Which of 10 crystals that contain calcium had a band gap of 0.497 eV, to within 0.100 eV, was determined by calculating one candidate at a time with PBEsol in VASP 6.6.1. Values of the formation energy, taken from earlier calculations, were available for all candidates and are listed below.

```
candidate,structure,formation energy (eV/atom)
CaLi6Cl8,Fm-3m,-1.96
CaCu2GeTe4,I-42m,-0.34
Ca3Ag3Sb2P,P-6,-0.74
Ca2BiSbO6,C2/m,-2.15
Ca2ZnO3,P-3m1,-2.47
Ca2HN,P-3m1,-0.82
CaHgF4,P4/mmm,-2.69
Ca4Zr3HfS12,Pm,-1.81
Ca3Mg3N4,C2,-0.79
CaLaPO,R-3m,-2.10
```

In earlier results for crystals that contain calcium, those with a higher formation energy had mostly shown a smaller band gap. The candidates were selected on this basis. First, CaLaPO was calculated, giving 1.860 eV. Since the value was above the target, the search moved to a higher formation energy with Ca4Zr3HfS12, at -1.81 eV/atom, which gave 0.430 eV. This was the crystal that had been looked for, and the search ended.